The biaxial strain in the (001) plane at which NaCaAsO4 (Pnma) attains a minimum direct gap of 3.699 eV, within 0.006 eV, is sought through calculations with PBE in the unnamed plane-wave code. Values exist only at 0, +1.5, +3 and +4.5 %, with no intermediate settings.

At +4.5 % the result is 3.589 eV. With the first run at the end of the range already too low, the remaining candidates lie on one side. Of these, +1.5 % comes next and gives 3.673 eV. By a straight line through the two latest runs, the target lies at about +0.6 %, so 0 % is next, giving 3.702 eV. As this lies within the tolerance, no further runs are needed. The search took three runs.

All runs are summarized below in the order in which they were carried out.

```
strain (%)  minimum direct gap (eV)
4.5                           3.589
1.5                           3.673
0                             3.702
```